**Selecting from crystals that contain indium by maximum zone-centre phonon frequency without LO shift**

Problem: which of the 9 crystals that contain indium has a maximum zone-centre phonon frequency without LO shift of 286 cm⁻¹, to within 20 cm⁻¹? The maximum zone-centre phonon frequency without LO shift is calculated with LDA in SIESTA, one candidate at a time.

We begin with the bulk modulus of each candidate, known from earlier calculations.

| candidate | bulk modulus (GPa) |
|---|---|
| InBPN (R3m) | 139 |
| In2Pd (antifluorite) | 97 |
| InAlSb2 (P-4m2) | 53 |
| InAuO2 (R-3m) | 148 |
| In3CuP2Te2 (P-4m2) | 63 |
| InCuO2 (P6_3/mmc) | 143 |
| InSe (rock salt) | 61 |
| InBP2 (P-4m2) | 105 |
| GaInN2 (P3m1) | 158 |

In earlier results for crystals that contain indium, the bulk modulus and maximum zone-centre phonon frequency without LO shift mostly rise together, a higher bulk modulus going with a higher maximum zone-centre phonon frequency without LO shift. This shapes the choice.

We begin with GaInN2, which gives 668 cm⁻¹. The result is too high, so a crystal with a lower bulk modulus comes next: In2Pd, with a bulk modulus of 97 GPa. It gives 159 cm⁻¹. A straight line through the last two results puts the target at a bulk modulus of about 112 GPa. Of those left, InBP2 is nearest (105 GPa) and gives 651 cm⁻¹. Result: no crystal found. On the evidence so far and the rule behind the search, the bulk modulus of the crystal sought is expected to lie between 97 GPa and 105 GPa. The remaining candidates all fall outside this range. For reference, the closest value was 159 cm⁻¹, obtained for In2Pd.